Matching a wanted volume per atom within crystals of space group R3m

The aim is to find, among 10 crystals of space group R3m, a crystal with a volume per atom of 22.063 Å³, accepted within 0.200 Å³. Each candidate is calculated separately with PBEsol+D3(BJ), using SIESTA 5.4.2.

Each candidate's mean atomic mass is already known. The table below lists these values.

| candidate | mean atomic mass (u) |
|---|---|
| Zn3Cd2S5 | 58.13 |
| Sb2TeSe2 | 105.81 |
| CdHg3S4 | 105.30 |
| Ga2AsP | 61.34 |
| GaS | 50.89 |
| Ga2TeSe | 86.50 |
| H6CNF | 5.67 |
| Al5SbAs4 | 55.64 |
| ZnCdSe2 | 83.93 |
| Al5As4P | 46.56 |

For crystals of space group R3m, earlier results indicate that the volume per atom is mostly larger where the mean atomic mass is higher. The search uses this to decide which candidate to try.

The first calculation is for Al5SbAs4. Its volume per atom comes out as 23.867 Å³. To bring the value down, the next candidate should have a lower mean atomic mass. The choice is Al5As4P, at 46.56 u, which gives 22.200 Å³. This crystal is the one that was looked for, so the search ends here.